The question is which biaxial strain in the (001) plane gives BaZr2PbO6 (Amm2) a minimum direct gap of 3.31 eV, within 0.02 eV. Runs at several settings with PBEsol in VASP answer it. For reference, the available settings are 0, +1.5, +3 and +4.5 %, and no others.

A first run is made at +3 %. The result is 3.51 eV. The value is above the target, and a single run cannot tell the direction, so we try +4.5 % next. The result is 3.32 eV. With this, the target of 3.31 eV is reached within the tolerance, and no further runs are needed.